Our question is simple to state: what share of Ga replaced by Al brings the Poisson's ratio of GaP (zinc blende) to 0.264, to within 0.001? Calculations with PET-OMAD-S in UPET will tell us. Runs are available at 0, 25, 50, 75 and 100 % and at no other settings.

Our starting point is 0 %, which gives 0.259. The value from the first run, made at the end of the range, is too low. The remaining settings all lie on one side, so 50 % comes next. It yields 0.270. The straight line through our last two points crosses the target near 23 %. Running at 25 %, the closest setting, gives 0.265. We are now close enough to the target of 0.264, and the search is complete after three runs.